The task is to find which of 11 crystals that contain cadmium has a mean nearest-neighbour distance of 2.116 Å, within 0.020 Å. The mean nearest-neighbour distance is calculated for one candidate at a time with PBEsol in the unnamed plane-wave code.

The table below lists the mean atomic mass of each candidate, which is already known.

```
candidate	structure	mean atomic mass (u)
ZnCd3Te2SeS	Cm	96
Mg2ZnCdO4	Pmm2	36
ZnCdSe2	R-3m	84
CdPbTeSe	R3m	132
CdSnO3	R3c	56
CrCdSeS	R3m	69
Zn3CdTe4	P-4m2	102
AlCd2AgSe4	I-42m	84
Cd6Se5S	P3m1	92
ZnCd3O4	Pmmm	58
MnCd3S4	Pmm2	65
```

The search is guided by a trend seen in earlier results for crystals that contain cadmium. Those with a higher mean atomic mass mostly also have a larger mean nearest-neighbour distance.

We start with ZnCdSe2, which gives 2.690 Å. The result is above the target. We move to a crystal with a lower mean atomic mass, Mg2ZnCdO4 at 36 u, and obtain 2.127 Å. Since this matches 2.116 Å within the tolerance, the search ends with this crystal.